Among 14 crystals of space group P4/mmm, a crystal is sought whose density is 5.992 g/cm³, to within 0.500 g/cm³. For this purpose the density is calculated candidate by candidate with HSE06 using the unnamed plane-wave code.

The table below lists the known mean atomic mass of each candidate.

```
candidate  mean atomic mass (u)
Hf3TiN4                    79.9
AlInSe2                    74.9
InPd2Sn                   111.6
ZrNbN2                     53.0
Ca2Cr2O5                   29.3
BaNaZr2O6                  43.9
TaMo7                     106.6
Nb5WMo4                   103.2
Ti2NiMo                    62.6
NiSiGe                     53.1
Pt3Rh                     172.0
TiAl5Rh                    40.8
AuPd2Sn                   132.1
PtRh                      149.0
```

For crystals of space group P4/mmm, a higher mean atomic mass has mostly been found to go with a higher density in earlier results, and the choice of the next candidate is guided accordingly. As the first candidate, Pt3Rh is taken. Its density comes out as 19.375 g/cm³. This result is too high, so a crystal with a lower mean atomic mass is taken next: NiSiGe, with a mean atomic mass of 53.1 u. It gives 6.243 g/cm³. Since this value lies within the tolerance, the crystal is identified as the one that was sought, two runs having been made in all.